## Sc2GeTe3Se (Imm2): density controlled by strain along [010] under uniaxial stress

The target is a density of 5.28 g/cm³ for Sc2GeTe3Se (Imm2), to within 0.01 g/cm³. The setting varied is strain along [010] under uniaxial stress, and each run uses PBE in CP2K 2026.2. The data cover the settings -1.6, -0.8, 0, +0.8 and +1.6 % and no others.

At 0 %, the starting point, the result is 5.25 g/cm³.

Given that stretching a crystal usually lowers its density, and that the present result is too low, the search continues with −0.8 %. The value there is 5.28 g/cm³. Here the result is close enough to 5.28 g/cm³ to fall within the tolerance, which ends the search.